At which biaxial strain in the (0001) plane does the minimum direct gap of MgZnSeS (P3m1) come to 1.982 eV, within 0.010 eV? Calculations with PBE, run in GPAW, are used to find out. All structures used here had previously been relaxed with PBEsol. Results can only be obtained for -1.2, 0, +1.2 and +2.4 %.

Starting at 0 %, the result is 2.047 eV. As the result is too high and the direction is not yet known, a further run is made at +2.4 %. This gives 1.958 eV.

A linear estimate from the last two runs puts the target at roughly +1.8 %. The closest setting available is +1.2 %, and it gives 2.011 eV. No setting meets the tolerance. The target of 1.982 eV lies between the results for the neighbouring settings +1.2 % and +2.4 %, but neither is close enough. The nearer is +2.4 %, with 1.958 eV, and a straight line between the two results reaches the target at about +1.9 %.